# In3AsP2 (Cm): adjusting share of In replaced by Al to reach a given Young's modulus

At what share of In replaced by Al does In3AsP2 (Cm) have a Young's modulus of 72 GPa, to within 2 GPa? I find out with calculations in tblite, using GFN1-xTB. I can only run calculations at the following settings: 0, 66.7, 83.3 and 100 %.

I start at 0 % and obtain 57 GPa. The first run used a setting at one end of the available range, and its result was too low. Only the settings on one side of it are left, so I run 66.7 % next. It gives 73 GPa. This is within the tolerance, so I stop here.